Find the biaxial strain in the (001) plane that brings the mean nearest-neighbour distance of Si3GeSn2N8 (Pm) to 1.798 Å within 0.001 Å. Calculations use SevenNet-l3i5 in SevenNet 0.13.0. Only -3, -2, -1 and 0 % may be used as settings for the runs.

The first run, at 0 %, gives 1.802 Å. The value so far is too high. Since stretching a crystal usually moves its atoms apart, the next setting to try is −1 %, which gives 1.799 Å. That is close enough to the target, so we stop here.